The task is to find the pressure that brings the lattice parameter b of Ni2AsP (C2/m) to 3.467 Å within 0.002 Å. I use PBEsol in VASP for each run. For the calculations, I am limited to 0, 2, 4, 6 and 8 GPa.

A first run at 0 GPa yields 3.490 Å.

4 GPa is the next setting I try, because the value is too high and pressure usually shortens the lattice parameters. It yields 3.467 Å.

With this I have met the target of 3.467 Å after two runs.